Using GPAW with PBE, we locate the biaxial strain in the (111) plane at which AlAs (zinc blende) reaches a volume per atom of 23.931 Å³ to within 0.050 Å³. The available settings are limited to -1, 0, +1 and +2 %.

The first run, at +2 %, gives 24.308 Å³. We know that stretching a crystal usually gives it more volume. As the present value is too high, the search continues with +1 % and obtains 23.946 Å³. This lies within the tolerance of the target, and the search ends here.